Finding the biaxial strain in its plane that gives Ge4Te2SeS (single layer) a desired band gap

At which biaxial strain in its plane does the band gap of Ge4Te2SeS (single layer) come to 0.61 eV, within 0.01 eV? We settle this by calculations with LDA in FLEUR. The geometries used here come from an earlier relaxation with rev-vdW-DF2. Calculations are available only at the following settings: 0, +1, +2 and +3 %.

We begin at +3 % and obtain 0.75 eV. Starting at the limit of the range, the first run gave too high a value. The remaining settings all lie on one side of it. Of these, +2 % comes next. Its run gives 0.69 eV. From a linear estimate based on the last two runs, the target should be reached near +0.7 %. The closest setting we can use is +1 %, and it yields 0.61 eV. That is close enough to the target of 0.61 eV, and the search stops.